# Searching among crystals of space group F-43m for a crystal with a chosen maximum zone-centre phonon frequency without LO shift

The aim is to find which of 11 crystals of space group F-43m has a maximum zone-centre phonon frequency without LO shift of 384 cm⁻¹, within 30 cm⁻¹, calculating one candidate at a time with PET-OMAD-S in UPET. Each candidate's volume per atom, taken from earlier calculations, appears in the following table.

| candidate | volume per atom (Å³) |
|---|---|
| Li2GaPd | 13.6 |
| ZrSi5N8 | 9.2 |
| Na2HgSn | 23.4 |
| Hf5SiN8 | 12.2 |
| Li2InPd | 15.7 |
| Cd2AgSn | 21.2 |
| Li2AlPd | 13.7 |
| TiAlCuIr | 13.7 |
| Be5Pd | 8.8 |
| Li2InCd | 18.4 |
| Li2AuGe | 14.5 |

Guiding the choice is a rule from earlier results for crystals of space group F-43m: as volume per atom rises, maximum zone-centre phonon frequency without LO shift mostly falls.

A first calculation on Cd2AgSn yields 105 cm⁻¹.

The value lies below the target. A candidate with a smaller volume per atom is needed. Li2InPd, at 15.7 Å³, gives 378 cm⁻¹.

Here the result is within the tolerance around the target 384 cm⁻¹, so this is the crystal sought.